The aim here is to find the biaxial strain in the (001) plane at which FePt (P4/mmm) has a density of 15.401 g/cm³, within 0.010 g/cm³. The density was calculated with SCAN in VASP 6.6.1. Only the settings 0, +0.5, +1 and +1.5 % are accessible in these calculations.

At 0 %, the first calculation yields 15.479 g/cm³. At this point the value is too high. It is known that stretching a crystal usually lowers its density. Following this, we chose +1 %, which gives 15.332 g/cm³. A straight line through the last two runs reaches the target at about +0.53 %. The nearest available setting is +0.5 %, which gives 15.406 g/cm³. The result falls within the tolerance, which completes the search after three runs.

The table below lists all runs described above, in the order in which they were carried out.

\begin{tabular}{lr}
\hline
strain (\%) & density (g/cm³) \\
\hline
0 & 15.479 \\
1 & 15.332 \\
0.5 & 15.406 \\
\hline
\end{tabular}